This page records a search among 9 crystals that contain gallium for a minimum direct gap of 0.93 eV, with a tolerance of 0.10 eV. Each candidate is calculated in turn with HSE06@PBE in GPAW 26.7.0. Before these calculations, all structures had been relaxed using PBE. The following table lists the candidates together with their mean atomic mass, known beforehand.

\begin{tabular}{lrr}
\hline
candidate & structure & mean atomic mass (u) \\
\hline
Al2Ga3AsP4 & Imm2 & 46.20 \\
GaAlSb2 & Pmc2\_1 & 85.06 \\
Ga2In3BN6 & P3m1 & 48.23 \\
CsGaS2 & C2/c & 66.69 \\
LaYGa2O6 & P-3m1 & 46.33 \\
Ga4TeSe2S & Cm & 74.56 \\
Li2AlGaO4 & C222\_1 & 21.82 \\
Al3GaIn2P6 & Cm & 47.18 \\
AlGa5P6 & Pm & 46.79 \\
\hline
\end{tabular}

In earlier work on crystals that contain gallium, the minimum direct gap has generally been smaller where the mean atomic mass is higher, so we pick candidates with that in mind.

A first calculation, for CsGaS2, yields a minimum direct gap of 4.04 eV. Too high, then, so we look for a higher mean atomic mass and pick GaAlSb2 (85.06 u). The result is 0.95 eV. That makes this the crystal we were after, and the search is complete.